## On the dependence of the volume per atom of CaClF (P4/nmm) on share of Ca replaced by Ba

This section determines the share of Ca replaced by Ba at which CaClF (P4/nmm) attains a volume per atom of 21.6 Å³, within 0.3 Å³, using PBE calculations carried out in the unnamed plane-wave code. Calculations are available at 0, 25, 50, 75 and 100 % and at no other settings.

A first calculation is made at 75 % and returns 22.8 Å³.

Because one result cannot indicate the direction, and this one lies above the target, a second point at 25 % is calculated. It comes out at 19.6 Å³.

According to a straight line through the two most recent results, the target lies at about 56 %. Since the nearest setting available is 50 %, the next run is made there and gives 21.5 Å³.

Since this falls within the tolerance, the search is complete.